# The minimum direct gap of Al2AsP (P-4m2) as a function of biaxial strain in the (001) plane: locating a target value

The question is at which biaxial strain in the (001) plane the minimum direct gap of Al2AsP (P-4m2) reaches 1.407 eV, within 0.020 eV. We answer it with PBE+D3 calculations in PySCF. The crystal structures had been relaxed with PBE before these calculations. In this protocol, the allowed settings are fixed to -2.4, -1.2, 0, +1.2 and +2.4 %. Intermediate settings cannot be run.

At 0 %, the first calculation gives 1.556 eV. Too high. To learn the direction, we make a second run at −1.2 %, which yields 1.571 eV.

The direction was wrong. We therefore go to +1.2 %, on the opposite side, and obtain 1.479 eV. From a linear estimate through the two most recent runs, the target should lie at about +3.1 %. The next run is at +2.4 %, the nearest available setting, and gives 1.359 eV. The search ends without a match. The settings +1.2 % and +2.4 % are neighbours, and the target of 1.407 eV lies between their results, but neither result is within the tolerance. The closer of the two is +2.4 %, with 1.359 eV. A straight line between the two results reaches the target at about +1.9 %.